The task is to find, among 9 crystals that contain tin, a crystal with a longitudinal speed of sound of 3.42 km/s, give or take 0.08 km/s. We compute the candidates one by one with MACE-MPA-0 in MACE. Earlier calculations provide the following values of volume per atom for the candidates.

| candidate | structure | volume per atom (Å³) |
|---|---|---|
| Sn4Se5S3 | Cm | 26.414 |
| Hf3Sn3N8 | R-3m | 13.514 |
| Li4Mg2SiSn | Cmm2 | 17.635 |
| GeSn3C2 | Cm | 20.011 |
| Cu4SiSnTe6 | Cm | 28.121 |
| Mn3Au3Sn2 | Amm2 | 18.075 |
| NiCuAg4Sn2 | Pmm2 | 17.465 |
| Ni6SiGeSn | P-6 | 12.771 |
| CaTi2SnO6 | Amm2 | 13.473 |

In crystals that contain tin, a lower longitudinal speed of sound mostly goes with a larger volume per atom, according to earlier results. This guides the search.

We calculate Hf3Sn3N8 first and get 5.48 km/s.

Above target. Sn4Se5S3 has a larger volume per atom, 26.414 Å³, and gives 3.49 km/s.

The result meets the target of 3.42 km/s, so this is our crystal.